### Finding the share of F replaced by Cl at which SrF2 (fluorite) reaches a target volume per atom

Question: at which share of F replaced by Cl does the volume per atom of SrF2 (fluorite) reach 16.342 Å³, within 0.600 Å³? Calculations with vdW-DF-C09 in SIESTA answer it. Runs are possible only at 0, 25, 50, 87.5 and 100 %.

The first try uses 50 % and yields 22.441 Å³. The value lies above the target, and a single point gives no direction. We therefore try 100 % and get 27.767 Å³. The last step went the wrong way, so the next run lies on the other side, at 0 %. It gives 16.162 Å³. The value falls within the tolerance. No further run is needed. By interpolation between the runs, exactly 16.342 Å³ would lie near 1.4 %.

The following table gives every run, in the order it was made.

```
share replaced (%)  volume per atom (Å³)
50                                22.441
100                               27.767
0                                 16.162
```